Volume per atom of ZnAu (CsCl type) as a function of strain along [111] under uniaxial stress

To find the strain along [111] under uniaxial stress that gives ZnAu (CsCl type) a volume per atom of 15.384 Å³ (within 0.005 Å³), we ran a series of PBEsol calculations in VASP. Keep in mind that the calculations are available at -0.5, 0, +0.5 and +1 % and at no other settings.

Starting at 0 %, we obtain 15.324 Å³.

The current value is too low, and stretching a crystal usually gives it more volume. This points to +1 % as the next setting. The run gives 15.387 Å³. This falls inside the tolerance, so no further runs are needed. In total the search took two runs.